Search among crystals of space group P6/mmm for a prescribed volume per atom

From a set of 10 crystals of space group P6/mmm, a crystal with a volume per atom of 18.096 Å³, within 0.500 Å³, is to be found by successive PET-OMAD-S calculations with UPET.

Known values of the mean atomic mass are given for all candidates in the following table.

```
candidate  mean atomic mass (u)
SrPt5                    177.17
NbGa2                     77.45
ZrAl2                     48.40
WSe3                     105.19
NaAu5                    167.97
KYAu10                   174.81
Mg2InB6                   25.37
WO3                       57.96
SrLaGe4                   86.17
WS3                       70.00
```

Candidates are selected on the basis that, for crystals of space group P6/mmm, earlier results mostly link a higher mean atomic mass with a larger volume per atom.

A value of 26.993 Å³ is obtained for WS3, the first candidate. The result lies above the target, and the next candidate is therefore Mg2InB6, whose mean atomic mass is lower at 25.37 u. A value of 10.069 Å³ is obtained. A linear estimate from the last two results puts the target near a mean atomic mass of 46.54 u. The nearest remaining candidate, ZrAl2, with 48.40 u, yields 17.732 Å³. This crystal is therefore the one sought, and the search was ended after three runs.